The task was to find which of 13 crystals of space group R3m that contain oxygen has a volume per atom of 13.98 Å³, within 0.20 Å³. The volume per atom was calculated for one candidate at a time with CHGNet 0.3.0 in the chgnet package.

The mean atomic mass was known for each candidate in advance:

| candidate | mean atomic mass (u) |
|---|---|
| KNbO3 | 36.0 |
| Sc2O3 | 27.6 |
| MgAlGaO4 | 26.4 |
| MnBiO3 | 62.4 |
| LiTiO2 | 21.7 |
| ZnAlGaO4 | 32.3 |
| GaInCdO4 | 51.6 |
| GaInCuO4 | 44.6 |
| BiFeO3 | 62.6 |
| In2O3 | 55.5 |
| MgCd2CoO4 | 46.5 |
| CoPtSeO | 87.2 |
| ZrTiPb2O6 | 64.9 |

The choice was guided by earlier results for crystals of space group R3m that contain oxygen, among which a higher mean atomic mass mostly went with a larger volume per atom.

Run one was done for CoPtSeO and gave 14.78 Å³. With the result too high, the search moved to a lower mean atomic mass: ZrTiPb2O6 (64.9 u), which gave 14.09 Å³. The requirement was met, and no further crystals were examined.